Our aim is a minimum direct gap of 1.699 eV for LiInSe2 (Pna2_1), within 0.030 eV. The setting to vary is the thickness of a film with (010) faces, and each run is a PBE calculation in CP2K 2026.2. Runs can be done at 4.3, 8.6, 12.8 and 17.1 Å, but not at any setting in between or beyond.

We start at 12.8 Å and get 1.763 eV. Since the result is too high and the direction is not yet known, we make a second run at 4.3 Å. The result is 2.244 eV. That moved away from the target, so we turn around and try 17.1 Å, which gives 1.696 eV. This result is close enough, so no further runs are needed.